Which of 13 films that contain nitrogen comes to an electron affinity of 3.5 eV, within 0.1 eV, was determined through successive r2SCAN+D3(BJ) calculations in VASP, one candidate per run. The atomic positions and cell shapes had been optimized beforehand with PBEsol. The table below lists the candidates together with their band gap, taken from earlier calculations.

| candidate | crystal structure | film | band gap (eV) |
|---|---|---|---|
| Ga3AsPN(010) | Cm | 3.7 Å | 2.4 |
| CaGeN2(110) | I-42d | 7.7 Å | 2.4 |
| MgSnN2(11-20) | R3m | 5.1 Å | 0.3 |
| NaN3(100) | C2/m | 17.7 Å | 4.5 |
| CdCN2(110) | I-42d | 10.3 Å | 2.5 |
| In3As2N(11-20) | P3m1 | 4.0 Å | 1.8 |
| Si2GeN4(010) | P2_1/m | 7.4 Å | 1.3 |
| NaSnN(11-20) | P6_3mc | 10.0 Å | 0.9 |
| InN(110) | zinc blende | 10.6 Å | 0.6 |
| Si3N4(0001) | P6_3/m | 7.3 Å | 2.3 |
| AlGaAsN(11-20) | R3m | 7.1 Å | 0.7 |
| Ca2HN(10-10) | P-3m1 | 15.0 Å | 0.7 |
| AlN(10-10) | wurtzite | 5.4 Å | 3.0 |

Among films that contain nitrogen, a larger band gap has in earlier results mostly gone with a smaller electron affinity, which served as a guide in choosing the next candidate.

For Si2GeN4(010), the first crystal calculated, the electron affinity is 4.8 eV. Too high a value calls for a larger band gap, so CdCN2(110), with 2.5 eV, follows and gives 3.6 eV. This crystal is therefore the one that was sought, and the search ended there.